### Finding a specified minimum direct gap among crystals of three elements

The question is which of 13 crystals of three elements has a minimum direct gap of 0.9 eV, within 0.1 eV. We calculate the minimum direct gap for one candidate at a time, with MS-PBEl in VASP. The following table gives, for each candidate, the formation energy as found in earlier calculations.

```
candidate         formation energy (eV/atom)
YAgO2 (P6_3/mmc)                      −2.277
MgZn4Te5 (I-4m2)                      −0.529
YCuO2 (P6_3/mmc)                      −2.365
MgZn4O5 (I-4m2)                       −1.577
LiYO2 (P6_3/mmc)                      −2.860
MgSiSe3 (R-3)                         −0.595
ZrTiO4 (I-4m2)                        −3.223
MgCdS2 (P4/mmm)                       −0.936
MgTiSe3 (R-3)                         −1.110
NaScS2 (R-3m)                         −1.824
MgSnSe3 (R-3)                         −0.644
TiSnO4 (I-4m2)                        −2.272
Al4Sb3As (Amm2)                       −0.256
```

Among crystals of three elements, a higher formation energy mostly goes with a smaller minimum direct gap, as earlier results show. We use this to choose which candidate to calculate.

The first calculation, for LiYO2, gives 3.8 eV.

Too high. The next candidate should have a higher formation energy, so we take Al4Sb3As, whose formation energy is −0.256 eV/atom. Result: 0.9 eV.

This crystal is therefore the one we were looking for, and the search ends after two runs.